# The density of Hf2Nb2Mo2C5 (Cm) as a function of biaxial strain in the (001) plane: work so far

The question for Hf2Nb2Mo2C5 (Cm) is at which biaxial strain in the (001) plane its density reaches 9.802 g/cm³, within 0.020 g/cm³. We answer it with PET-MAD-S 1.6 calculations in UPET 0.3.1. The setup allows runs at -1.6, -0.8, 0, +0.8 and +1.6 % only, and nothing in between.

At +1.6 %, the starting point, the result is 9.590 g/cm³. Our current value was too low. Physics helps here: stretching a crystal usually lowers its density. That fixes the side of the next setting, 0 %, and the run there gave 9.790 g/cm³. This lies close enough to the target value of 9.802 g/cm³, so no further runs are needed.